# Tuning the lattice parameter c of MoSeS (P-6m2) by pressure

At which pressure does the lattice parameter c of MoSeS (P-6m2) reach 12.24 Å, within 0.02 Å? Calculations with LDA in CP2K 2026.2 answer this. Runs are available only at 0, 1, 2 and 3 GPa.

The first run, at 0 GPa, gives 12.39 Å. So far the value was too high. The next setting, 2 GPa, lies on the side indicated by the fact that pressure usually shortens the lattice parameters. Its result was 12.11 Å. A linear estimate points to roughly 1.1 GPa, so the next run is at the nearest setting, 1 GPa. It gives 12.23 Å. The target of 12.24 Å is met within the tolerance, and the search is complete.